This section determines the biaxial strain in the (001) plane at which the in-plane stress of FeNi6Pt (Fm-3m) reaches 4.09 GPa, within 0.40 GPa, using PBEsol calculations in VASP. Runs can be carried out at -1.5, -0.75, +0.75 and +1.5 %, and at no other setting.

Starting at -0.75 %, the calculation returns -2.31 GPa. It is known that more stretching needs more tensile stress. As the result so far is too low, the search moves to +0.75 %, where the value is 2.03 GPa. Following a straight line through the two latest results leads to about +1.46 %. The nearest setting, +1.5 %, produces 3.83 GPa. This is within the tolerance, and the search ends after three runs.